At which pressure does the density of In4NiCu7 (P-3m1) reach 9.4 g/cm³, within 0.1 g/cm³? Calculations with r2SCAN in VASP 6.6.1 should answer this. Calculations can be done at 0, 4, 8, 12 and 16 GPa and at no other setting.

The first run, at 0 GPa, gives 9.1 g/cm³. So far the result is too low. We know that pressure raises the density. That points to 8 GPa, which gives 9.7 g/cm³.

The linear estimate from the last two runs is about 4.0 GPa. The closest available setting is 4 GPa, and it gives 9.4 g/cm³. Good enough. The search is finished.